At which biaxial strain in its plane does the mean nearest-neighbour distance of NaNbCl6 (single layer) reach 2.4085 Å, within 0.0004 Å? I answer this question with calculations using PBEsol in the unnamed code. Calculations are available only at the following settings: -3, -1.5, 0, +1.5 and +3 %.

The run at 0 %, with which I began, gives 2.4064 Å. The value so far is too low. Since stretching a crystal usually moves its atoms apart, I move to +1.5 %, which gives 2.4084 Å. This meets the target of 2.4085 Å within the tolerance, which concludes the search.